### Which of the crystals that contain cobalt comes closest to the target density

The question for this part of the work was which of 13 crystals that contain cobalt reaches a density of 10.5 g/cm³, within 0.3 g/cm³. We answered it with PW91 calculations in SIESTA, one candidate after another. Below, each candidate appears with its mean atomic mass, which was available from the outset.

\begin{tabular}{lrr}
\hline
candidate & structure & mean atomic mass (u) \\
\hline
CoCu9Pt2 & P4/mmm & 85.1 \\
Al2CoRu & I4/mmm & 53.5 \\
CoRh & R-3m & 80.9 \\
AlCoMo2 & F-43m & 69.5 \\
CoSi2 & I4/mmm & 38.4 \\
CdCo3O4 & P3m1 & 44.2 \\
CoNi2AuSi4 & Pm & 60.7 \\
ZrCo2Si6 & Immm & 42.0 \\
ZrCoNi2Si4 & Pm & 47.5 \\
MnCoPdPt5 & Pmm2 & 149.5 \\
CoPd & R-3m & 82.7 \\
TaCo3 & Cu3Au type & 89.4 \\
FeCoNiPt & Pmmm & 92.1 \\
\hline
\end{tabular}

Within crystals that contain cobalt, earlier results show the mean atomic mass and the density rising together for the most part, with a higher mean atomic mass mostly meaning a higher density, and this informed the order of the search. We began with AlCoMo2 and obtained a density of 8.1 g/cm³. That was lower than wanted, so the search continued with FeCoNiPt, which has a higher mean atomic mass at 92.1 u. Its result was 12.2 g/cm³. Drawing a straight line through the two most recent results points to a mean atomic mass of roughly 82.7 u. Among the candidates left, CoPd lies closest, at 82.7 u, and its calculation returned 10.3 g/cm³. With this result the sought crystal had been found, and no further candidates were examined.